The goal is an effective electron mass of 0.5 mₑ, within 0.1 mₑ, among 10 crystals of space group P1 that contain sulfur. The candidates are calculated one by one with rev-vdW-DF2 in VASP 6.6.1.

Below is the band gap of every candidate as obtained in earlier calculations.

| candidate | band gap (eV) |
|---|---|
| Bi3Sb3Te3Se4S2 | 0.48 |
| P8Se11S | 1.45 |
| H2SO3 | 5.24 |
| In4Se3S | 0.66 |
| Ge3SnSe4S4 | 1.17 |
| GeSn3Se4S4 | 1.13 |
| In4SeS3 | 0.78 |
| Ge4Te2SeS | 0.58 |
| BiSb5Te3Se4S2 | 0.40 |
| Sn8Se5S3 | 0.55 |

Since earlier results for crystals of space group P1 that contain sulfur show that those with a larger band gap mostly have a larger effective electron mass, we let the band gap guide which candidate comes next.

Starting with Sn8Se5S3, the effective electron mass is 0.2 mₑ. Below target. A candidate with a larger band gap is taken: P8Se11S, band gap = 1.45 eV, giving 0.7 mₑ. From a straight line through the previous two points, the target should correspond to a band gap near 1.09 eV. GeSn3Se4S4, with 1.13 eV, is the closest candidate left and comes out at 0.2 mₑ. Fitting a straight line through the two most recent results gives a band gap of about 1.32 eV, and the nearest remaining candidate, Ge3SnSe4S4 at 1.17 eV, yields 0.5 mₑ. With this result the search is complete, as this crystal is the one we set out to find.